## Screening crystals that contain cadmium for a target effective hole mass

Which of 13 crystals that contain cadmium has an effective hole mass of 0.457 mₑ, to within 0.040 mₑ? To answer this, candidates are calculated one after another with PBEsol, using VASP. The candidates and their minimum direct gaps, as known from earlier calculations, are summarised below.

| candidate | structure | minimum direct gap (eV) |
|---|---|---|
| CdSnTeS | P3m1 | 0.841 |
| Be2Cd5S7 | R3m | 1.292 |
| CdPb4Se5 | I-4m2 | 0.636 |
| ZnCd2Te3 | Cmc2_1 | 0.784 |
| Zn3CdHgTe5 | Cm | 0.557 |
| BaCdPF | P4/nmm | 1.047 |
| Zn2Cd2Te3Se | C2 | 0.764 |
| BeCd5Se3S3 | P3m1 | 0.717 |
| MgCdGe2O6 | Pmn2_1 | 1.932 |
| Cd5PbSe3S3 | P3m1 | 0.899 |
| Mg3CdO4 | Pm | 1.710 |
| Mg3CdSeS3 | P3m1 | 2.062 |
| BeCdSeS | Pmm2 | 1.497 |

The choice among the candidates draws on earlier results for crystals that contain cadmium, in which those with a larger minimum direct gap mostly also have a larger effective hole mass.

The first candidate is Mg3CdSeS3, whose effective hole mass comes out as 0.576 mₑ.

Because the result is too high, a candidate with a smaller minimum direct gap followed, namely MgCdGe2O6 with 1.932 eV. The calculated value is 1.743 mₑ.

Contrary to the guiding tendency, MgCdGe2O6 led away from the target, which suggests that factors other than minimum direct gap play a part. Further candidates are examined below. As the value is too high, the search moved to a smaller minimum direct gap, taking Zn3CdHgTe5 (0.557 eV). The outcome was 0.118 mₑ.

Joining the last two results by a straight line gives a minimum direct gap of about 0.844 eV for the target. Among those left, CdSnTeS (0.841 eV) is nearest, and its result was 0.351 mₑ.

A linear estimate from the last two results suggests a minimum direct gap of roughly 0.970 eV. The closest remaining candidate is Cd5PbSe3S3, with 0.899 eV, whose calculation yielded 0.389 mₑ.

Since the value falls short of the target, the next candidate was chosen with a larger minimum direct gap. This is BaCdPF, at 1.047 eV, and the result was 0.436 mₑ.

As this agrees with the target of 0.457 mₑ, the crystal in question is the one sought, found after six runs.